The aim here is to find the share of Li replaced by Zn at which Li (hcp) attains a density of states near the Fermi level of 0.31 states/eV per atom, to within 0.01 states/eV per atom. The density of states near the Fermi level is computed with PW91 in FLEUR. Structural relaxation had been carried out beforehand with PBEsol, and these structures were used without change. Calculations are available only at the following settings: 0, 12.5, 50 and 100 %.

At 12.5 %, the initial run returns 0.42 states/eV per atom. The value lies above the target. Since one run alone cannot show the direction, we try 50 % next and obtain 0.32 states/eV per atom. That result is close enough to the target, so no further runs are needed. In total the search took two runs.